## Data on Na3VO4 (I-42m): biaxial strain in the (001) plane and the resulting volume per atom

At which biaxial strain in the (001) plane does the volume per atom of Na3VO4 (I-42m) come to 14.99 Å³, within 0.01 Å³? Calculations with PBEsol in VASP are used to answer this. Calculations are available only at the following settings: 0, +0.8, +1.6 and +2.4 %.

The first run, at +2.4 %, gives 15.05 Å³. It is known that stretching a crystal usually gives it more volume. With the current value too high, the next run therefore uses +0.8 % and returns 14.92 Å³. A straight line through the last two runs reaches the target at about +1.66 %. The nearest available setting is +1.6 %, which gives 14.99 Å³. The result agrees with the target of 14.99 Å³ within the tolerance, so the search stops here.